# Target formation energy among crystals that contain tin

We search 12 crystals that contain tin for a formation energy of −2.1871 eV/atom within 0.1000 eV/atom. The formation energy of each candidate is calculated separately with MACE-MPA-0 in MACE. For each candidate, the volume per atom has been calculated before. These values are summarised in the table that follows.

```
candidate	volume per atom (Å³)
ZnSnO3 (Cm)	13.108
MgZnSn2O6 (R3)	11.794
TaSnPb2O6 (Fm-3m)	14.190
SiGe4Sn (P2_1)	24.598
GaAu2Sn2Sb (P-4m2)	24.970
Si2GeSnO8 (Pm)	9.549
GeSn2Pb2 (R3m)	35.651
Si2SnO6 (C2)	14.895
SiGeSnO6 (P1)	15.264
SnC (P6_3mc)	16.150
Si7Ge8Sn (Cm)	22.490
SrTiSnPbO6 (P4/nmm)	13.135
```

We rely on a trend found in earlier results for crystals that contain tin. A larger volume per atom there mostly comes with a higher formation energy. This trend informs which candidate to try.

The search starts with SnC, which gives 0.7351 eV/atom. Too high a result calls for a smaller volume per atom. The candidate Si2GeSnO8, at 9.549 Å³, gives −2.1954 eV/atom. The result agrees with the target of −2.1871 eV/atom within the tolerance. This crystal is the one looked for.